Target band gap of Ga3InSe2S2 (P3m1) and the corresponding biaxial strain in the (0001) plane

For Ga3InSe2S2 (P3m1), the biaxial strain in the (0001) plane that brings the band gap to 0.45 eV within 0.03 eV was sought through calculations with PBE+D3(BJ) in VASP. Runs are restricted to the settings 0, +1.2, +2.4 and +3.6 %.

At 0 %, the first calculation yielded 0.93 eV.

With the first run placed at the end of the range and its value found to be too high, the settings on one side were excluded. The calculation at +2.4 % followed and gave 0.45 eV. The target of 0.45 eV was thus met within the tolerance, and no further runs were made.